Finding the pressure that gives HfTiMo2 (P2/m) a set volume per atom

The aim is to find the pressure that gives HfTiMo2 (P2/m) a volume per atom of 16.602 Å³, to within 0.030 Å³. We run calculations with r2SCAN in VASP to find it. Only the following settings are possible for the runs: 0, 1.5, 3, 4.5 and 6 GPa.

At 6 GPa, the first run gives 16.466 Å³.

It is known that pressure lowers the volume per atom. The current value is too low, so the next setting was 3 GPa. This run gave 16.723 Å³.

From the last two runs, a straight line puts the target near 4.4 GPa. We use 4.5 GPa, which is nearest. This gives 16.592 Å³.

This is within the tolerance of the target, so the search ends.